**Target mean nearest-neighbour distance among crystals that contain aluminium**

Among 12 crystals that contain aluminium, a crystal with a mean nearest-neighbour distance of 1.9876 Å, within 0.0400 Å, is sought. Each candidate is calculated in turn with PET-OMat-S using UPET.

The mean atomic mass of each candidate is already known and is listed below.

```
candidate	structure	mean atomic mass (u)
Al3In2B3N8	Pm	28.44
InAlN2	Cmmm	42.45
ZrAl	Cmcm	59.10
AlFe3Ge	Pm-3m	53.43
Ti8Al4CN3	P-3m1	34.06
TiAl2Co	R3m	40.19
Al2Ga2AsN3	P3m1	38.79
Al4Co2WMo	Pmm2	63.20
Al4GaP7N12	P3m1	23.44
Sc3Al3Ga2Pt	P-62m	61.15
GdAlCu	P6_3/mmc	82.59
MgZr4AlC2	P-6m2	55.03
```

The choice of candidates follows a trend seen in earlier results for crystals that contain aluminium, where a higher mean atomic mass mostly goes with a larger mean nearest-neighbour distance.

The search starts with MgZr4AlC2, which gives 2.5165 Å. This is above the target, so the next candidate has a lower mean atomic mass: Al3In2B3N8, with a mean atomic mass of 28.44 u. It gives 1.7049 Å. Drawing a straight line through the two latest results gives a mean atomic mass of roughly 37.70 u. Among the candidates left, Al2Ga2AsN3 (38.79 u) is closest and gives 2.0137 Å. This crystal therefore meets the criterion, and the search stops after three runs.